Among 8 crystals that contain copper, I looked for one with an effective electron mass of 0.45 mₑ, within 0.03 mₑ. I calculated the effective electron mass with revPBE in SIESTA, one candidate at a time. The table below lists the minimum direct gap of each candidate, taken from earlier calculations.

```
candidate  structure  minimum direct gap (eV)
BaCuOF        P4/nmm                     0.44
LaCuSbCl         R3m                     1.61
ZrZnCu2S4        I-4                     1.40
CuPbOF        P4/nmm                     0.52
CsCuF2          R-3m                     0.65
LaCuPCl          R3m                     2.10
ScInCu2O4       P2/m                     1.20
LaCuAsCl         R3m                     2.02
```

The choice of candidates follows earlier results for crystals that contain copper: there, those whose minimum direct gap is larger mostly have an effective electron mass that is larger as well.

The search began with CsCuF2, which gave an effective electron mass of 0.51 mₑ. The value lies above the target, so I went on to CuPbOF, whose minimum direct gap is smaller (0.52 eV). It gave 0.46 mₑ. The value is close enough to 0.45 mₑ, so this crystal is the one I wanted, found after two runs.